We look for the biaxial strain in the (001) plane at which the density of Zr3Hf2O10 (I4/mmm) reaches 7.54 g/cm³, within 0.02 g/cm³, and answer this with PBE calculations in VASP. At present the workflow accepts just the settings 0, +1, +2 and +3 %.

The first run, at 0 %, gives 7.92 g/cm³. The last run leaves the value too high. It is known that stretching a crystal usually lowers its density. Accordingly, the next run takes +1 %, giving 7.79 g/cm³. Drawing a straight line through the last two results, we expect the target at about +2.9 %. The closest setting we can use is +3 %, which gives 7.54 g/cm³. That meets the tolerance, and the search for 7.54 g/cm³ ends here.

All runs so far appear in the following table in the order in which they were made.

\begin{tabular}{lr}
\hline
strain (\%) & density (g/cm³) \\
\hline
0 & 7.92 \\
1 & 7.79 \\
3 & 7.54 \\
\hline
\end{tabular}